Using PBEsol in VASP, we vary the biaxial strain in the (001) plane for Li2MnF4 (Cmmm) until its strain normal to the plane comes to 0.9 %, within 0.2 %. The set of possible settings is limited to -2, -1, +1 and +2 %.

Our first run is at +1 %. It yields -0.9 %. So far the result is too low, and a crystal that is stretched in a plane usually gets thinner across it. That points to -1 % as the next setting. It gives 0.9 %. The result lies within the tolerance, and the search is done after two runs.